The search covers 15 crystals that contain cadmium, with the aim of finding a formation energy of -0.400 eV/atom (tolerance 0.050 eV/atom). Candidates were calculated one after another with PBE in GPAW. For all candidates, the mean atomic mass is already known and is given in the following table.

```
candidate    structure  mean atomic mass (u)
ScCdSi           P-6m2                 61.82
CdSnSeS            R3m                 85.54
MgCdS2            P3m1                 50.21
Cd7Te4Se2S          Cm                106.23
HgCdTe2          P-6m2                142.05
CdSeO4            Cmcm                 42.56
MgCdPb2O6           R3                 64.71
MnCdSe2           P3m1                 81.32
CdSiGe2S5           Cm                 49.56
Cd2HgTe3          C222                134.70
Mg2ZnCd3O6        C2/m                 45.60
Mn3Zn2CdTe6       P312                 97.80
Cs2Cd3As2Se     P6/mmm                103.98
SrCd         CsCl type                100.02
ZnCdO2          Pmc2_1                 52.45
```

Within crystals that contain cadmium, earlier results link a higher mean atomic mass to a higher formation energy in most cases. The candidates were chosen on this basis.

The search starts with MgCdS2, which gives -1.048 eV/atom. Since the value falls short of the target, Mn3Zn2CdTe6 was taken next because of its higher mean atomic mass of 97.80 u. The result is -0.098 eV/atom. From a straight line through the previous two results, the target corresponds to a mean atomic mass of about 82.67 u. MnCdSe2, at 81.32 u, is nearest among those left. Its result is -0.484 eV/atom. The linear estimate from the last two results is a mean atomic mass of about 84.91 u. The closest remaining candidate is CdSnSeS, with 85.54 u, and it yields -0.446 eV/atom. This crystal is the one sought, and the search ends after four runs.